## A target electron affinity among single layers

Goal: an electron affinity of 5.474 eV (tolerance 0.100 eV) among 11 single layers. Method: HSE03 in VASP 6.6.1, one candidate per run. I took the structures from an earlier relaxation at the PBE level.

Earlier calculations provide the band gap for all candidates. I list them here.

```
candidate	band gap (eV)
Sn2SeS	1.476
Ga4In4Se5S3	2.212
Mo2TeS3	1.775
ZnCdCl4	5.208
ZrSnS4	0.903
HfO2	6.237
TiSn2S6	1.209
Zn2CdHgCl8	3.748
In8Se5S3	2.143
HfSe2	1.142
HfS2	1.923
```

Earlier results for single layers link the two properties: a larger band gap mostly means a smaller electron affinity. I pick the candidate accordingly. My first calculation was for In8Se5S3. It gave 4.297 eV. Since the value falls short of the target, I took HfSe2, whose band gap is smaller at 1.142 eV. The result was 4.851 eV. The result is below the target. Next came ZrSnS4, with a smaller band gap of 0.903 eV, which gave 6.222 eV. I stopped after three runs without finding the crystal. Given the search rule and my results, its band gap should lie between 0.903 eV and 1.142 eV, and every untried candidate falls outside that range. The best I reached was 4.851 eV for HfSe2.